Searching crystals of space group R-3m for a chosen minimum direct gap

To find a crystal with a minimum direct gap of 9.368 eV, within 0.100 eV, among 10 crystals of space group R-3m, we calculate the minimum direct gap of the candidates one by one, with rSCAN in VASP. Earlier calculations give the volume per atom of each candidate, as listed below.

| candidate | volume per atom (Å³) |
|---|---|
| RbTaN2 | 14.57 |
| ZrTiO4 | 10.09 |
| TlSbTe2 | 34.28 |
| Ba2AsCl | 36.66 |
| Ba2NCl | 27.65 |
| CaSnS2 | 24.12 |
| KLaO2 | 18.46 |
| LiHF2 | 8.14 |
| KLaS2 | 29.04 |
| ScAlN2 | 9.80 |

For crystals of space group R-3m, earlier results suggest that where the volume per atom is larger, the minimum direct gap is mostly smaller. That points us toward the next candidate.

The search begins with KLaS2, whose minimum direct gap turns out to be 3.246 eV.

Too low. The next candidate, LiHF2, has a smaller volume per atom of 8.14 Å³ and gives 9.356 eV.

With this crystal the target of 9.368 eV is met, and the search ends after two runs.